The task is to find the biaxial strain in the (001) plane at which MnNi2Pt (Pmm2) has a net spin moment per atom of 1.101 μB, within 0.007 μB. The calculations use LDA in SIESTA 5.4.2. All calculations start from structures relaxed with PBEsol. Results can be obtained at -2, -1, 0, +1 and +2 % only.

At 0 %, the first calculation gives 1.143 μB. The result is too high, and one run cannot show the direction. So the next run is at +1 %, which gives 1.168 μB. By a straight line through the last two results, the target lies at about -1.7 %. The nearest setting available is -2 %. There the result is 1.080 μB. The linear estimate from the last two runs is about -1.3 %. The next run uses the nearest available setting, -1 %, and gives 1.113 μB. The search ends without a match. Between the neighbouring settings -2 % and -1 %, the results bracket 1.101 μB. Neither is close enough. The best is -1 %, with 1.113 μB. A straight line puts the target at about -1.4 %.